# Finding the biaxial strain in the (110) plane that gives CdO (rock salt) a target density

The aim is to find the biaxial strain in the (110) plane at which CdO (rock salt) has a density of 8.24 g/cm³, to within 0.02 g/cm³. Calculations use HSE06 in the unnamed plane-wave code. Runs are possible only at -1, 0, +1 and +2 %.

We start at 0 %. The result is 8.19 g/cm³.

The last result is too low, and stretching a crystal usually lowers its density. The next setting is -1 %. It yields 8.27 g/cm³.

The target of 8.24 g/cm³ lies between the results for -1 % and 0 %, which are neighbouring settings. Neither result is within the tolerance. The closest is -1 %, with 8.27 g/cm³. A straight line between the two results reaches the target at about -0.6 %.